## Adjusting the pressure to set the volume per atom of Si3GeC4 (P3m1)

We sought the pressure at which the volume per atom of Si3GeC4 (P3m1) reaches 10.6 Å³, within 0.1 Å³, using CHGNet 0.3.0 calculations in the chgnet package. Runs can be carried out only at 0, 5, 10 and 20 GPa, with no intermediate settings.

A first calculation at 5 GPa gives a value of 10.8 Å³. It is known that pressure lowers the volume per atom. As the value reached so far is too high, the search moves to the side this points to, where 20 GPa gives 10.2 Å³. The linear estimate based on the last two runs is about 10.0 GPa, and the closest setting that can be used, 10 GPa, gives 10.6 Å³. The value is within the tolerance, which ends the search.